At which pressure does the mean nearest-neighbour distance of GaP (R-3m) come to 2.24 Å, within 0.01 Å? Calculations with PBEsol in GPAW 26.7.0 answer this. Runs are available only at the following settings: 0, 4, 8 and 12 GPa.

Starting at 0 GPa, the calculation gives 2.30 Å. The value so far is too high. Since pressure usually brings the atoms closer together, the next setting to try is 4 GPa, and it gives 2.27 Å.

A linear estimate based on the last two runs suggests 8.0 GPa. Since 8 GPa is the nearest setting available, that is where the next run goes. It gives 2.24 Å. At 8 GPa the value is 2.24 Å, which meets the target of 2.24 Å. This took three runs in all.

The table below lists all of these runs in the order in which they were made.

```
pressure (GPa)  mean nearest-neighbour distance (Å)
0                                              2.30
4                                              2.27
8                                              2.24
```